# Picking a crystal by its maximum zone-centre phonon frequency without LO shift from crystals that contain tantalum

The task is to find, among 13 crystals that contain tantalum, a crystal whose maximum zone-centre phonon frequency without LO shift is 200 cm⁻¹ within 8 cm⁻¹. I run EAM in LAMMPS for one candidate after another. The table below lists the volume per atom of each candidate, taken from earlier calculations.

```
candidate   structure  volume per atom (Å³)
Ta3W4            C2/m                 16.64
Ta2WMo2            Cm                 16.53
TaW2Mo         P4/mmm                 16.28
TaCoCu           Cmcm                 13.15
TiTaMo2          Pmmm                 16.55
TaCo6W          P-6m2                 12.16
Ta7Ni6           R-3m                 14.24
Ta3Mo2           R-3m                 17.01
TaAg3      Cu3Au type                 17.10
TaCoCu           Imma                 13.16
TaPtMo2      P4_2/mmc                 16.58
TaAl2W           P3m1                 17.52
TaW4Mo3          Cmmm                 16.03
```

Earlier results for crystals that contain tantalum show that those with a larger volume per atom mostly have a lower maximum zone-centre phonon frequency without LO shift. I use this to choose the next candidate.

For TaW2Mo, the first candidate, I get a maximum zone-centre phonon frequency without LO shift of 233 cm⁻¹. I need a lower value, so I go to a crystal with a larger volume per atom. For TaAg3, with 17.10 Å³, I get 183 cm⁻¹. I draw a straight line through the last two points and read off a volume per atom of about 16.82 Å³. Among those left, Ta3W4 (16.64 Å³) is nearest, and I get 195 cm⁻¹. That fits 200 cm⁻¹ within the tolerance, and the search ends after three runs.